Target: longitudinal speed of sound of 6.637 km/s, within 0.200 km/s, among 13 crystals of space group Pmm2. Method PBEsol, program VASP, one candidate per run.

The table below lists the mean nearest-neighbour distance for each candidate, as obtained in earlier calculations.

| candidate | mean nearest-neighbour distance (Å) |
|---|---|
| Ta2WMoC4 | 2.2090 |
| VWN2 | 2.1063 |
| ScTaAlGa | 2.8010 |
| Mg3CdTe3Se | 2.6887 |
| MnCoB4 | 1.8767 |
| GaIn3P4 | 2.4523 |
| Al2In2As3P | 2.4694 |
| Al4SbAs3 | 2.4875 |
| ZrHfTeO3 | 2.1672 |
| Ag3Pd3Sn2 | 2.8393 |
| HgSnTeSe | 2.8384 |
| RbCeSeO | 2.5446 |
| WMoN2 | 2.1614 |

The selection was guided by earlier results for crystals of space group Pmm2, according to which those with a larger mean nearest-neighbour distance mostly have a lower longitudinal speed of sound.

GaIn3P4 is calculated first: 5.043 km/s. This is too low, so a crystal with a smaller mean nearest-neighbour distance is taken next: Ta2WMoC4, with 2.2090 Å. It gives 6.769 km/s. With this result the search ends, since this crystal is the one being looked for.